## Screening crystals that contain tantalum for a target Debye temperature

To find which of 14 crystals that contain tantalum reaches a Debye temperature of 280.78 K within 10.00 K, candidates are calculated in turn with PBE in VASP.

For each candidate, the mean nearest-neighbour distance has been computed before. The following table lists these values.

| candidate | structure | mean nearest-neighbour distance (Å) |
|---|---|---|
| TaNbN2 | Amm2 | 2.21 |
| TaHgO3 | cubic perovskite | 2.19 |
| TaNiO4 | Cmmm | 1.96 |
| TaC | rock salt | 2.24 |
| HfTa3C4 | Pm-3m | 2.26 |
| TaC | zinc blende | 2.09 |
| TaW2 | I4/mmm | 2.77 |
| K2TaBiO6 | Fm-3m | 2.19 |
| TaNbRu2 | P4/mmm | 2.73 |
| Ta2Ag | CdI2 type | 2.64 |
| TaSi | I4_1md | 2.58 |
| Ba2TaAlO6 | P4/mmm | 2.15 |
| TaTe4 | P4/mcc | 2.90 |
| CaTaO3 | cubic perovskite | 2.18 |

Among crystals that contain tantalum, a larger mean nearest-neighbour distance has mostly gone together with a lower Debye temperature in earlier results, and the search uses this as a guide.

The first candidate is Ba2TaAlO6, and its Debye temperature comes out as 527.14 K.

The value is above the target. The next candidate therefore has a larger mean nearest-neighbour distance: Ta2Ag, at 2.64 Å, gives 227.04 K.

Joining the last two results with a straight line points to a mean nearest-neighbour distance of about 2.55 Å. Among those still untried, TaSi (2.58 Å) is nearest, and its result is 274.36 K.

The result falls within the tolerance, so this crystal is the one sought, found after three runs.